# Matching a target volume per atom among crystals that contain aluminium

To find which of 13 crystals that contain aluminium came to a volume per atom of 9.6 Å³, within 0.7 Å³, candidates were calculated singly in CP2K with revPBE+D3(BJ).

The candidates are listed below with their known mean atomic mass.

```
candidate    structure  mean atomic mass (u)
Ga3AlAs4          Amm2                 66.98
Al2O3             Cmcm                 20.39
GaAlN2             R3m                 31.18
AlB3N4            Imm2                 14.43
Al2SbP             R3m                 51.67
AlGa3In2P6          Cm                 54.30
Al2InP2N          P3m1                 40.79
InAlSb2          P-4m2                 96.33
GaAlN2           P-4m2                 31.18
AlB6P7             R3m                 22.05
AlCuTe2          I-42d                 86.43
Al3B2As3P2        Imm2                 38.93
RbKAl2Ge2O8         P3                 32.27
```

Among crystals that contain aluminium, a higher mean atomic mass had mostly gone with a larger volume per atom in earlier results. The choice was guided by this.

The first candidate was Al2InP2N, whose volume per atom came out as 18.1 Å³. The value lay above the target, so AlB3N4, with a lower mean atomic mass (14.43 u), followed. It gave 9.3 Å³. As this crystal met the target of 9.6 Å³, it was taken as the result of the search.